**Volume per atom of Ni (fcc) as a function of biaxial strain in the plane normal to [001]**

Question: at which biaxial strain in the plane normal to [001] does the volume per atom of Ni (fcc) reach 10.98 Å³, within 0.02 Å³? The answer is obtained from PBE calculations in the unnamed plane-wave code. Calculations are available only at 0, +0.9, +2.25 and +4.8 %.

Starting at 0 %, the value obtained is 10.91 Å³. It is known that stretching a crystal usually gives it more volume. As the value so far is too low, the search continued with +0.9 %. The result was 10.99 Å³.

This meets the target within the tolerance. No further runs were made. Exactly 10.98 Å³ corresponds, by interpolation between the runs, to about +0.788 %.